Selecting by maximum atomic spin moment among films with (10-10) faces

My question here is which of 13 films with (10-10) faces reaches a maximum atomic spin moment of 1.6 μB, with a tolerance of 0.1 μB. I answered it by calculating candidates one after another with PBEsol in GPAW. The crystal structures used here had previously been relaxed with PBE.

From earlier calculations, the density of states near the Fermi level of each candidate is already known. I list these values in the following table.

| candidate | crystal structure | film | DOS within 0.2 eV of the Fermi level (states/eV per atom) |
|---|---|---|---|
| NbMnAs2(10-10) | – | 9 Å, As at the surface | 0.8 |
| Nb3Mn3As4P2(10-10) | – | 9 Å, P at the surface | 0.8 |
| MnSb(10-10) | NiAs type | 3.5 Å | 0.5 |
| FePt(10-10) | R-3m | 3.9 Å | 1.0 |
| AlCo(10-10) | R-3m | 4.7 Å | 0.8 |
| CoCu(10-10) | NiAs type | 6.5 Å | 1.1 |
| Nb3Mn3Sn2As4(10-10) | – | 9 Å, Sn at the surface | 0.9 |
| Mn3Bi2As(10-10) | – | 11 Å, As at the surface | 0.5 |
| Nb3Mn3Bi2As4(10-10) | – | 9 Å, Bi at the surface | 0.8 |
| MnBi(10-10) | NiAs type | 11.2 Å | 0.5 |
| Ta4V2C3(10-10) | – | 8 Å, V at the surface | 0.7 |
| Co(10-10) | hcp | 6.5 Å | 1.0 |
| Mn3Bi2P(10-10) | – | 11 Å, P at the surface | 0.5 |

Earlier results for films with (10-10) faces show that those with a higher density of states near the Fermi level mostly have a smaller maximum atomic spin moment. I use this to guide the choice of the next candidate.

A first calculation, for MnBi(10-10), gives 3.6 μB. As the value is too high, I went on to Co(10-10), whose density of states near the Fermi level of 1.0 states/eV per atom is higher. The calculation gives 1.8 μB. A straight line through the last two results puts the target at a density of states near the Fermi level of about 1.1 states/eV per atom. Of the remaining candidates, CoCu(10-10) comes nearest, at 1.1 states/eV per atom, and it gives 1.7 μB. I stop here, since this crystal meets the target of 1.6 μB.